## On the strain along [1-100] under uniaxial stress required for a given volume per atom in Ge4SnTe2S3 (R3m)

This page records a search for the strain along [1-100] under uniaxial stress that brings the volume per atom of Ge4SnTe2S3 (R3m) to 24.013 Å³ (tolerance 0.010 Å³), using rev-vdW-DF2 as implemented in VASP 6.6.1. The available settings are limited to -4.5, -3, -1.5 and 0 %.

The first run, at 0 %, gives 24.108 Å³. The result up to this point is too high. Given that stretching a crystal usually gives it more volume, the setting -3 % is taken next, and it gives 23.930 Å³. From a linear estimate based on the last two runs, about -1.6 % is expected to give the target. The calculation is therefore run at -1.5 % and returns 24.014 Å³. This result is close enough to the target, within the stated tolerance, and the search ends at this point.